### Screening oxygen vacancies by defect formation energy

Which of 14 oxygen vacancies has a defect formation energy of 3.28 eV, within 0.10 eV? Each candidate is calculated in turn. The calculations use MACE-MPA-0+D3(BJ) in MACE.

The maximum shift of a host atom of every candidate is known from earlier calculations. It is listed below.

| candidate | crystal structure | defect | max. shift of a host atom (Å) |
|---|---|---|---|
| ZrHf2TiO8 | C2/m | O vacancy (next to 1 Hf, 1 Ti and 1 Zr), cell of 35 atoms | 0.263 |
| TiSnPb2O6 | Amm2 | O vacancy (site 2 of 5), cell of 29 atoms | 0.670 |
| Ba2NbGaO6 | P4/mmm | O vacancy (next to 2 Ga), cell of 29 atoms | 0.248 |
| GeO2 | P4_2/mnm | O vacancy, cell of 23 atoms | 0.172 |
| Mg3Zn5O8 | Cm | O vacancy (site 4 of 6), cell of 31 atoms | 0.297 |
| Bi2SeO2 | I4/mmm | O vacancy, cell of 24 atoms | 0.195 |
| SiGeN2O | Cm | O vacancy (next to 2 Si), cell of 29 atoms | 0.254 |
| Y2O3 | R-3c | O vacancy, cell of 29 atoms | 0.137 |
| Sc2TaNbO8 | P2 | O vacancy (site 3 of 4), cell of 23 atoms | 0.162 |
| YScSi2O7 | C2 | O vacancy (site 1 of 4), cell of 32 atoms | 0.420 |
| Sr3As2O8 | R-3m | O vacancy (3-fold site), cell of 51 atoms | 0.353 |
| K2TaNbO6 | P4/mmm | O vacancy (next to 2 Nb), cell of 29 atoms | 0.145 |
| SrTiO3 | cubic perovskite | O vacancy, cell of 34 atoms | 0.204 |
| LaTaO4 | P2_1/c | O vacancy (site 3 of 4), cell of 23 atoms | 0.161 |

Earlier results cover oxygen vacancies. In them, a lower defect formation energy usually accompanies a larger maximum shift of a host atom. That trend guides which candidate comes next.

A first calculation for the O vacancy in SiGeN2O gives 6.11 eV.

The result is too high. Next comes the O vacancy in TiSnPb2O6, with a larger maximum shift of a host atom of 0.670 Å. Its value is 3.24 eV.

This crystal is the one sought. The search ends.